Calculations with PET-MAD-S 1.6, run in UPET 0.3.1, are used to find the biaxial strain in the (100) plane that gives Nb4AsP3 (Cm) a density of 6.73 g/cm³ within 0.01 g/cm³. The available settings are limited to -0.8, 0, +0.8 and +1.6 %, and no runs can be made at other values.

The search begins at 0 %, with a result of 6.84 g/cm³.

The value obtained is too high. Physically, stretching a crystal usually lowers its density. The search accordingly proceeds to +1.6 %, with a result of 6.73 g/cm³.

The result lies within the tolerance of the target value, so the search is complete after two runs.